The aim is a mean nearest-neighbour distance of 2.3085 Å for LaFeAsO (P4/nmm), within 0.0030 Å. The pressure required is searched for with r2SCAN in VASP. No settings other than 0, 4, 8, 12 and 16 GPa were considered in the runs.

The first calculation, at 12 GPa, results in 2.2950 Å. The result is too low, and pressure usually brings the atoms closer together. The next setting is therefore 4 GPa, for which 2.3213 Å is obtained. The target is estimated at about 7.9 GPa by a straight line through the last two points. A run at 8 GPa, the nearest available setting, gives 2.3073 Å. This is within the tolerance, and the search is ended.